**Reaching a set volume per atom in Al4SbAsP2 (Pmm2) by adjusting the biaxial strain in the (010) plane**

This section searches for the biaxial strain in the (010) plane at which Al4SbAsP2 (Pmm2) has a volume per atom of 23.59 Å³, within 0.05 Å³. The runs use PET-OMat-S in UPET. Results are available for -3, -2, -1 and 0 %, and nowhere in between.

The search opens with a run at -2 %, which gives 22.97 Å³. It is known that stretching a crystal usually gives it more volume. With the current value too low, the next setting is -1 %, and it gives 23.28 Å³. The last two runs, joined by a straight line, point to about 0.0 %. The nearest setting available is 0 %, and it gives 23.60 Å³. That result is close enough to 23.59 Å³, and the search stops after three runs.